# Which of the crystals that contain gallium has the wanted minimum direct gap

Which of 14 crystals that contain gallium has a minimum direct gap of 1.20 eV, within 0.06 eV? The minimum direct gap is calculated for one candidate at a time with r2SCAN+rVV10 in VASP 6.6.1. The geometries come from an earlier relaxation with PBE+D3(BJ). For every candidate, the mean atomic mass is known in advance:

```
candidate    structure  mean atomic mass (u)
GaInS2          P6_3mc                 62.17
Ga2SeS           P-3m1                 62.62
GaIn3Se2S2        P3m1                 79.53
GaBPN            P-6m2                 31.38
GaAuF4            Cmmm                 57.11
GaIn3Te2Se2       P3m1                103.42
Ga2In2TeSe3         Pm                 91.70
Ca3Ga2Cl2O5     I4/mmm                 34.21
GaS             P6_3mc                 50.89
Ga6In2Se5S3       P3m1                 71.19
Ga5InSe4S2          Cm                 70.29
Ga2InSe2S           Cm                 74.04
GaInSe2             Cm                 85.62
GaTe          P6_3/mmc                 98.66
```

The choice of candidate follows a pattern seen earlier for crystals that contain gallium. Where the mean atomic mass is higher, the minimum direct gap is mostly smaller.

We begin with GaIn3Te2Se2. Its minimum direct gap comes out as 0.57 eV. Too low. The next candidate should have a lower mean atomic mass, so we take GaInSe2 (85.62 u). Its result is 0.86 eV. Based on a straight line through the last two values, the target lies at a mean atomic mass of approximately 64.75 u. The closest candidate not yet calculated is Ga2SeS, at 62.62 u, and its result is 1.65 eV. The last two results, joined by a straight line, reach the target at a mean atomic mass of about 75.72 u. Next comes Ga2InSe2S, the closest left at 74.04 u, which gives 1.21 eV. That settles the search: this crystal is the one wanted.